### Determination of the biaxial strain in the (001) plane that yields a prescribed volume per atom in ZrO2 (Pca2_1)

A sequence of runs with r2SCAN in VASP 6.6.1 is carried out to identify the biaxial strain in the (001) plane at which the volume per atom of ZrO2 (Pca2_1) equals 11.39 Å³ within 0.03 Å³. The settings considered here are restricted to -2, -1, 0, +1 and +2 %.

The first run, at -2 %, yields 11.10 Å³.

It is known that stretching a crystal usually gives it more volume. With the current value too low, the calculation was therefore repeated at 0 %, which yielded 11.41 Å³.

With this value, the target of 11.39 Å³ is met within the tolerance, so the search was ended after two runs.

An exact value of 11.39 Å³ would correspond, by interpolation between the runs, to roughly -0.13 %.